# Finding the pressure that gives HfTiSiGeO8 (I-4m2) the wanted mean nearest-neighbour distance

At what pressure does the mean nearest-neighbour distance of HfTiSiGeO8 (I-4m2) come to 1.729 Å (within 0.002 Å)? To find out, we ran PET-MAD-S 1.6 calculations in UPET. Runs can only be done at the following settings: 0, 5, 10 and 20 GPa.

Our first run is at 0 GPa, with a result of 1.768 Å. We know that pressure usually brings the atoms closer together. With the current value too high, that points toward 5 GPa, which comes out at 1.758 Å. Drawing a straight line through the last two results puts the target near 19.5 GPa. We run the closest setting, 20 GPa, and get 1.730 Å. This is close enough to the target of 1.729 Å, which ends the search after three runs.